We determine the strain along [001] under uniaxial stress for which the volume per atom of Cr2HgS4 (spinel) comes to 19.733 Å³, within 0.004 Å³, by a sequence of calculations with CHGNet 0.3.0 in the chgnet package. At settings other than 0, +0.5, +1 and +1.5 %, no runs could be done.

A first run is made at 0 %. It gives 19.717 Å³. The current result is too low, and stretching a crystal usually gives it more volume. This fixes the side on which the next setting is chosen. At +0.5 % the calculation gives 19.736 Å³. Since this value satisfies the tolerance, the search terminates after two runs.